The aim is to find, among 13 crystals that contain selenium, a crystal whose minimum direct gap equals 0.63 eV to within 0.03 eV. Candidates are evaluated successively by r2SCAN+rVV10 calculations with VASP 6.6.1. The following table gives the known mean atomic mass for all candidates.

| candidate | structure | mean atomic mass (u) |
|---|---|---|
| As2Te2Se | R-3m | 97 |
| GeSb2Te2Se2 | R3m | 104 |
| GeBi2Se4 | R3m | 115 |
| HfPtSe4 | C2/m | 115 |
| Ge4TeSe2S | Pm | 76 |
| SbAsTe2Se | R3m | 106 |
| Ge4TeSe3 | P2_1/m | 82 |
| WMo3Se8 | Pmm2 | 92 |
| Cd2SeS | P4/nmm | 84 |
| Zr2Se3S | Cm | 75 |
| GaSe | R3m | 74 |
| BiSb3Te2Se4 | Cm | 115 |
| GaIn3Se2S2 | P3m1 | 80 |

As earlier results for crystals that contain selenium show, candidates whose mean atomic mass is higher usually have a minimum direct gap that is smaller. The search is steered by this trend.

For the first candidate, Ge4TeSe2S, the calculation yields 0.99 eV.

The result being too high, the search proceeds to As2Te2Se, whose mean atomic mass of 97 u is higher. It returns 0.65 eV.

With this result, the desired crystal has been found after two runs in total.